## A worked example: pressure and the density of Si3Ge3PbC (R3m)

Here we search for one setting. What pressure brings the density of Si3Ge3PbC (R3m) to 5.72 g/cm³? We accept any result within 0.02 g/cm³. The runs use GPAW with r2SCAN. We can only run the calculation at a fixed set of settings. These are 0, 1.5, 3 and 6 GPa.

Run one, at 0 GPa, gives 5.37 g/cm³.

We are too low at the moment. Recall that pressure raises the density. This points us to 3 GPa, which gives 5.55 g/cm³.

Draw a straight line through the last two runs. It reaches the target at about 5.8 GPa. The nearest available setting is 6 GPa. It gives 5.71 g/cm³.

This is within the tolerance, and the search ends. In total we made three runs.